Which pressure gives MgZnF4 (I4_1/amd) the wanted minimum direct gap

The question was at which pressure the minimum direct gap of MgZnF4 (I4_1/amd) reached 4.748 eV, within 0.020 eV. We answered it with PBE+D3 calculations in SIESTA. We could run the calculations at 0, 2.5, 5 and 7.5 GPa and at no other settings.

We started at 7.5 GPa. The result was 4.937 eV. The first run had used the setting at one end of the range. Its result was too high. Only settings on one side were left. The next was 2.5 GPa. It gave 4.749 eV. This was within the tolerance. The search stopped.